Finding the pressure at which Zn2SeS (P3m1) reaches a set lattice parameter c

The task is to find the pressure at which Zn2SeS (P3m1) has a lattice parameter c of 6.416 Å, within 0.002 Å. The runs use Stillinger-Weber in LAMMPS 22 Jul 2025. Results can be obtained for 0, 0.5, 1, 1.5 and 2 GPa, and for no other settings.

Run one is made at 0 GPa and gives 6.457 Å. The value so far is too high. Since pressure usually shortens the lattice parameters, the next setting is 1 GPa, which gives 6.437 Å. From the last two runs, a linear estimate gives about 2.05 GPa. Of the settings available, 2 GPa is nearest: 6.417 Å. With 6.417 Å at 2 GPa, the target of 6.416 Å is met after three runs.